The question considered here is which of 11 crystals of space group R-3m reaches a bulk modulus of 184.8 GPa to within 9.0 GPa. Calculations in UPET 0.3.1 with PET-OMat-S address it, candidate by candidate. Earlier calculations provide the volume per atom for every candidate. These values are collected below.

```
candidate   volume per atom (Å³)
TiNbH4                       7.6
Co3Pd2Si10                  14.1
AuIrS2                      19.6
CaPd4O8                     14.5
Ta4MoC5                     11.1
HfTa2Nb2N5                  11.1
Hf3TaC4                     12.2
YTaP2Cl2                    21.9
Hf3Sn3N8                    13.5
TbLuTe2                     28.5
Ti4TaC5                     10.4
```

The choice of candidates draws on earlier results for crystals of space group R-3m, which indicate that a larger volume per atom mostly goes together with a lower bulk modulus.

1. The search begins with HfTa2Nb2N5, for which the calculation gives 282.1 GPa.
2. This value is too high, so a crystal with a larger volume per atom is considered next: AuIrS2, whose volume per atom is 19.6 Å³. It gives 113.4 GPa.
3. The straight line defined by the last two results reaches the target at a volume per atom of approximately 16.0 Å³. The next calculation is therefore made for CaPd4O8, whose volume per atom of 14.5 Å³ is closest, and gives 79.6 GPa.
4. With CaPd4O8, the result diverged from the target in spite of the rule of thumb, which suggests that more than the volume per atom is involved. To raise the result, a candidate with a smaller volume per atom is selected, namely Hf3TaC4 (12.2 Å³). It yields 248.8 GPa.
5. A linear estimate from the last two results puts the target near a volume per atom of 13.1 Å³. The closest remaining candidate is Hf3Sn3N8 (13.5 Å³), which yields 180.3 GPa.

With this result, the crystal sought has been found, the target of 184.8 GPa having been met after five runs.